## Matching a required bulk modulus among crystals of three elements

Which of 11 crystals of three elements reaches a bulk modulus of 64.73 GPa, within 7.00 GPa? Candidates are calculated one after another with revTPSS in VASP 6.6.1.

Earlier calculations give the mean nearest-neighbour distance for each candidate:

```
candidate         structure  mean nearest-neighbour distance (Å)
InB3P4                P-43m                                 2.10
CsCaBr3    cubic perovskite                                 3.10
HfPbO3     cubic perovskite                                 2.23
CaTiO3     cubic perovskite                                 2.10
PbZrO3     cubic perovskite                                 2.26
CsPbBr3    cubic perovskite                                 3.22
SrTiO3     cubic perovskite                                 2.13
PbTiO3     cubic perovskite                                 2.14
Lu4Bi3P               Pm-3m                                 3.00
Lu4Sb3P               Pm-3m                                 2.95
BaTiO3     cubic perovskite                                 2.17
```

Earlier results for crystals of three elements show that those with a larger mean nearest-neighbour distance mostly have a lower bulk modulus. This guides the choice of the next candidate.

The first candidate is CaTiO3, with a bulk modulus of 182.57 GPa. Lu4Bi3P follows, chosen for its larger mean nearest-neighbour distance of 3.00 Å. Result: 67.27 GPa. This is close enough to 64.73 GPa. The crystal sought has been found after two runs.